The lattice parameter b of Pb2SeS (Cm) depends on the share of S replaced by Te. We look for the share of S replaced by Te that gives 4.403 Å, within 0.010 Å. For this we run r2SCAN calculations in VASP. The calculations can be done only at 0, 33.3, 66.7 and 100 %.

The first run is at 33.3 %. It gives 4.265 Å. This value is too low. One run does not show which way to go. So we make a second run at 0 %. It gives 4.193 Å. By a straight line through the last two points, the target lies at about 97 %. We run at 100 %, the nearest setting. This gives 4.409 Å. The value lies within the tolerance. We stop after three runs.